The task is to determine the biaxial strain in the (001) plane that brings the volume per atom of TaNbAl2O8 (Cm) to 11.95 Å³ ± 0.03 Å³, by calculations with PBE in VASP 6.6.1. Only the settings -1.5, -0.75, 0, +0.75 and +1.5 % can be computed.

Run one is made at 0 % and gives 12.06 Å³. The value so far is too high. Since stretching a crystal usually gives it more volume, the next setting is -1.5 %. It gives 11.82 Å³. By a linear estimate from the two most recent runs, the target lies at about -0.69 %. At -0.75 %, the nearest available setting, the result is 11.94 Å³. The target was 11.95 Å³. This result is within the tolerance, so no further run is needed.

The table gives every run in order of execution.

| strain (%) | volume per atom (Å³) |
|---|---|
| 0 | 12.06 |
| -1.5 | 11.82 |
| -0.75 | 11.94 |